### SrCa5 (C2/m): reaching a target density by varying the share of Sr replaced by Ba

Search for SrCa5 (C2/m): at what share of Sr replaced by Ba is the density equal to 1.934 g/cm³, within 0.010 g/cm³? Each run is an r2SCAN calculation in the unnamed plane-wave code. Runs are available only at 0, 33.3, 66.7 and 100 %.

The first run is at 33.3 %. It gives 1.849 g/cm³. The value is below the target. With one run the direction is not known, so the second run is at 100 %. Result: 2.014 g/cm³. A straight line through the two latest runs meets the target at about 68 %. At 66.7 %, the nearest setting, the run gives 1.932 g/cm³. This meets the target of 1.934 g/cm³. No further runs.